Finding the biaxial strain in the (0001) plane that gives Zn4CdSe3S2 (R3m) the wanted in-plane stress

We looked for the biaxial strain in the (0001) plane at which the in-plane stress of Zn4CdSe3S2 (R3m) comes to 2.75 GPa, give or take 0.30 GPa. All runs were done with r2SCAN in VASP. The available runs cover -2.4, -1.2, +1.2 and +2.4 %, and nothing in between or beyond.

Starting at +1.2 %, we get 1.50 GPa. The value so far is too low. Since more stretching needs more tensile stress, the next setting to try is +2.4 %, which gives 2.87 GPa. This is close enough to the target of 2.75 GPa, and the search ends after two runs. For exactly 2.75 GPa, interpolation between the runs suggests about +2.29 %.